For Li2O (antifluorite), the share of Li replaced by Na that brings the density to 2.066 g/cm³ within 0.020 g/cm³ was sought through calculations with PBEsol in VASP. The settings available for the runs are limited to 0, 25, 62.5, 87.5 and 100 %.

The first run, at 87.5 %, gave 2.395 g/cm³. The result exceeds the target. Since one run cannot indicate the direction, a further run was made at 25 %, which yielded 2.116 g/cm³. Continuing in the same direction, a run was made at 0 %, which yielded 2.058 g/cm³. As this falls within the tolerance, no further settings were examined.